Which of 15 films with (001) faces that contain oxygen has an electron affinity of 4.1 eV within 0.1 eV is determined by PBE calculations in Quantum ESPRESSO, one candidate at a time. From earlier calculations, the candidates have the following mean nearest-neighbour distances.

```
candidate,crystal structure,film,mean nearest-neighbour distance (Å)
Ba2HfO4(001),I4/mmm,13.6 Å,2.2797
BaO2(001),I4/mmm,13.8 Å,1.9072
ZrSiO4(001),I4_1/a,13.3 Å,1.7441
Ti3S2O4(001),–,"7 Å, S at the surface",2.0192
YVO4(001),I4_1/a,11.3 Å,1.8258
TiO2(001),P4_2/mnm,7.4 Å,1.8789
Mg2ZnO3(001),Immm,13.6 Å,2.0775
Si2SO3(001),–,"7 Å, S at the surface",1.6752
SiO2(001),–,"9 Å, O at the surface",1.5960
NaLuO2(001),I4_1/amd,10.1 Å,2.1915
HfTiO4(001),P2/c,5.1 Å,1.9250
HfO2(001),I4_1/amd,7.9 Å,2.0679
NaBiO2(001),C2/c,9.6 Å,2.1853
SrMoO4(001),I4_1/a,9.1 Å,1.9145
LaNbO4(001),I4_1/a,11.7 Å,1.9653
```

The choice is guided by earlier results for films with (001) faces that contain oxygen: where the mean nearest-neighbour distance is larger, the electron affinity is mostly smaller. The search begins with SrMoO4(001), at 3.5 eV. The result is too low. Next is YVO4(001), whose mean nearest-neighbour distance is smaller (1.8258 Å), giving 4.6 eV. A straight line through the last two results puts the target at a mean nearest-neighbour distance of about 1.8661 Å. Of those left, TiO2(001) comes nearest (1.8789 Å) and gives 4.1 eV. This is within tolerance of the target, 4.1 eV, so this crystal is the one sought. The search took three runs.